Which of the crystals of space group P4/mbm has the wanted band gap

We're looking among 13 crystals of space group P4/mbm for one with a band gap of 1.746 eV, give or take 0.100 eV. Each candidate is calculated with PBEsol in GPAW 26.7.0, one after the other. The structures weren't relaxed again. They had been relaxed with PBE before.

What we already know for every candidate is the mean atomic mass, listed here.

| candidate | mean atomic mass (u) |
|---|---|
| CsGeI3 | 117 |
| Sc2Ni2Sn | 65 |
| Tl2HCl | 111 |
| Zr2InCo2 | 83 |
| Lu2InNi2 | 116 |
| CsSnI3 | 126 |
| LiNbO3 | 30 |
| K2HCl | 29 |
| Mg2Ni2Sn | 57 |
| Na2HCl | 21 |
| Zr2InAu2 | 138 |
| Li2HCl | 13 |
| Rb2HCl | 52 |

The choice is guided by earlier results for crystals of space group P4/mbm, in which a higher mean atomic mass mostly came with a smaller band gap. First we calculate Lu2InNi2. The result is 0.000 eV. Since that's too low, we look for a lower mean atomic mass. For Mg2Ni2Sn the mean atomic mass is 57 u, and the result is 0.000 eV. The result is below the target, so we pick a crystal with a lower mean atomic mass, namely Na2HCl at 21 u, and get 2.590 eV. If we draw a straight line through the last two points, the target sits at a mean atomic mass near 33 u. The closest remaining candidate is LiNbO3, at 30 u, which gives 1.682 eV. This is close enough to the target of 1.746 eV, so the search can stop with this crystal.